Which of 11 crystals of space group R3m has a transverse speed of sound of 4.6 km/s, within 0.1 km/s? The transverse speed of sound is calculated with PET-OMAD-S in UPET 0.3.1, one candidate at a time.

Values of mean nearest-neighbour distance from earlier calculations are available for all candidates and are shown in the following table.

| candidate | mean nearest-neighbour distance (Å) |
|---|---|
| Ge4SnTe2S3 | 2.7162 |
| YSc3In3N7 | 2.2851 |
| InCdPS | 2.5238 |
| ZnHgTeS | 2.4476 |
| MgZnTe2 | 2.6709 |
| Al2Ga5As4P3 | 2.3952 |
| TiRuCN | 2.0292 |
| HfTi3CN3 | 2.1390 |
| YSc3Al3N7 | 2.1565 |
| Cd2PCl | 2.5233 |
| GaIn3As2P2 | 2.5087 |

Earlier results show a trend for crystals of space group R3m. Those whose mean nearest-neighbour distance is larger mostly have a lower transverse speed of sound, and this guides the selection. First, InCdPS is calculated. Its transverse speed of sound is 2.3 km/s. That is too low, so a crystal with a smaller mean nearest-neighbour distance comes next: HfTi3CN3, with a mean nearest-neighbour distance of 2.1390 Å. It gives 4.6 km/s. The search therefore ends: this is the crystal sought.